### Search over pressure for a set band gap in Al3GaIn2N6 (P3m1)

This brief seeks the pressure that brings the band gap of Al3GaIn2N6 (P3m1) to 2.149 eV within 0.010 eV, using HSE06@PBE in GPAW. All structures were relaxed with PBE before these calculations. Runs can be performed only at 0, 2.5, 5 and 10 GPa.

Starting at 10 GPa gives 2.300 eV. An extreme setting was tried first and gave too high a value. The remaining options all lie on one side, so 5 GPa comes next: 2.209 eV.

By a linear estimate the target lies at about 1.7 GPa. The nearest setting is 2.5 GPa, and it returns 2.153 eV. That is close enough to 2.149 eV, and the search finishes here.